In this example, runs with PBEsol in VASP are made at different settings of pressure until the density of Nb (bcc) lies within 0.020 g/cm³ of 9.015 g/cm³. Only the settings 0, 2, 4, 6 and 8 GPa can be computed.

A first calculation at 0 GPa gives 8.820 g/cm³.

So far the value is too low. It is known that pressure raises the density. The search therefore moves to 4 GPa, with the result 9.004 g/cm³. This agrees with the target of 9.015 g/cm³ to within the tolerance, which ends the search after two runs.